We want the biaxial strain in the (001) plane that brings the strain normal to the plane of GeSn (zinc blende) to -1.39 %, to within 0.10 %. Calculations with r2SCAN+D3(BJ) in GPAW 26.7.0 are used to find it. In this workflow the setting can take the values -1.6, -0.8, +0.8 and +1.6 % and nothing in between.

The first run, at -0.8 %, gives 0.69 %.

The next run uses +1.6 %. It was chosen because the value so far is too high and because a crystal that is stretched in a plane usually gets thinner across it. The result is -1.39 %. Since this is close enough to -1.39 %, within the tolerance, no further runs are needed. The search took two runs in total.